At what biaxial strain in the (110) plane does the density of TiAg (P4/nmm) come to 7.76 g/cm³, within 0.01 g/cm³? To find out, calculations were run with PBEsol in VASP. Calculations are available only at the settings -0.8, 0, +0.8 and +1.6 %.

Starting at 0 %, the calculation produces 7.80 g/cm³. At this stage the value was too high. It is known that stretching a crystal usually lowers its density. The search therefore turned to +0.8 %, and the result was 7.76 g/cm³. That result is within the tolerance, and the search is complete after two runs.